### Finding the share of Li replaced by Na that gives LiTaO3 (R-3c) a target volume per atom

We search for the share of Li replaced by Na that sets the volume per atom of LiTaO3 (R-3c) to 11.54 Å³ within 0.06 Å³. Each run uses r2SCAN in VASP. Calculations are available only at 0, 25, 50, 75 and 100 %.

At 0 %, the first calculation yields 10.64 Å³. The first run used a setting at one end of the range and gave a value that is too low. Only settings on one side remain. The next run therefore uses 25 %, which gives 10.92 Å³. The last two runs define a straight line. This line meets the target at about 80 %. We use 75 %, the nearest available setting, and obtain 11.56 Å³. The target, 11.54 Å³, is thus met within the tolerance. In total the search took three runs.

The table below gives every run in chronological order.

| share replaced (%) | volume per atom (Å³) |
|---|---|
| 0 | 10.64 |
| 25 | 10.92 |
| 75 | 11.56 |